# Films with (11-20) faces that contain carbon: search for a prescribed density of states near the Fermi level

The aim is to identify which of 8 films with (11-20) faces that contain carbon has a density of states near the Fermi level of 0.22 states/eV per atom, within 0.02 states/eV per atom. The density of states near the Fermi level is calculated for one candidate at a time, using LDA in GPAW.

The table below lists the previously calculated mean nearest-neighbour distance for each of the candidates.

| candidate | crystal structure | film | mean nearest-neighbour distance (Å) |
|---|---|---|---|
| V2CO(11-20) | R-3m | 7.3 Å | 1.9497 |
| Si3Ge2C(11-20) | P3m1 | 7.2 Å | 2.1248 |
| Ge3C(11-20) | P3m1 | 5.3 Å | 2.0724 |
| Si2GeC(11-20) | R3m | 6.6 Å | 1.9909 |
| VBC(11-20) | P-6m2 | 6.9 Å | 1.7912 |
| SiGe2C(11-20) | R3m | 7.1 Å | 2.0537 |
| TaNbC2(11-20) | R-3m | 6.3 Å | 2.1016 |
| Si2Ge5C(11-20) | P3m1 | 5.6 Å | 2.2056 |

Earlier results for films with (11-20) faces that contain carbon show that those with a larger mean nearest-neighbour distance mostly have a lower density of states near the Fermi level. This relation is used to guide the choice of candidates.

The search begins with Si2GeC(11-20). Its density of states near the Fermi level is calculated to be 0.33 states/eV per atom. As the result is too high, a candidate with a larger mean nearest-neighbour distance is taken next. For SiGe2C(11-20) (2.0537 Å), the calculation gives 0.24 states/eV per atom. The value agrees with the target of 0.22 states/eV per atom within the tolerance, so this crystal is the one being looked for.